Search over pressure for a wanted mean nearest-neighbour distance in Ge2As2Te5 (P-3m1)

For Ge2As2Te5 (P-3m1), find the pressure that gives a mean nearest-neighbour distance of 2.9180 Å, within 0.0040 Å. Method rev-vdW-DF2, program VASP. The settings are limited to 0, 1.5, 3 and 6 GPa.

First run at 6 GPa: 2.8446 Å. Because pressure usually brings the atoms closer together and the current value is too low, 1.5 GPa is tried next. It gives 2.8960 Å.

A straight line through the last two runs reaches the target near -0.4 GPa. The nearest available setting is 0 GPa, which gives 2.9153 Å. The target of 2.9180 Å is met within tolerance, so the search stops here.